Matching a required substitution energy within a set of lead-doped crystals

Let us find, among 13 lead-doped crystals, one whose substitution energy is 0.9 eV within 0.1 eV. We calculate the candidates one by one with PET-OMat-S in UPET 0.3.1.

Earlier calculations give the change in volume per atom for each candidate, as listed here.

```
candidate     crystal structure                      defect  change in volume (%)
MnPt3                Cu3Au type  Pb-doped, cell of 32 atoms                   2.2
ZnSnF6                       Pm  Pb-doped, cell of 32 atoms                   2.0
FeNi3                Cu3Au type  Pb-doped, cell of 32 atoms                   3.5
CaAl2               cubic Laves  Pb-doped, cell of 48 atoms                   1.3
VCu3Se4                   P-43m  Pb-doped, cell of 32 atoms                   7.4
Ti2CN                      R-3m  Pb-doped, cell of 28 atoms                   3.8
AlGaIn2As2P2               Fmm2  Pb-doped, cell of 32 atoms                   2.5
YCuO2                      R-3m  Pb-doped, cell of 28 atoms                   1.6
Al3Ga2InAs6                  Pm  Pb-doped, cell of 24 atoms                   3.2
CsTlBrCl                   P4mm  Pb-doped, cell of 32 atoms                  -1.6
In                          bcc  Pb-doped, cell of 32 atoms                   0.9
AlGa3As2P2                   Cm  Pb-doped, cell of 32 atoms                   2.3
LiAlS2                      R3m  Pb-doped, cell of 28 atoms                   4.7
```

Among lead-doped crystals, a larger change in volume per atom has mostly gone with a higher substitution energy in earlier results, which tells us where to look.

Our first calculation is for Pb-doped AlGaIn2As2P2, and it gives a substitution energy of 1.8 eV.

Since the result exceeds the target, the next candidate has a smaller change in volume per atom. This is Pb-doped YCuO2 (1.6 %), which gives 0.9 eV.

So this crystal is the one we were looking for.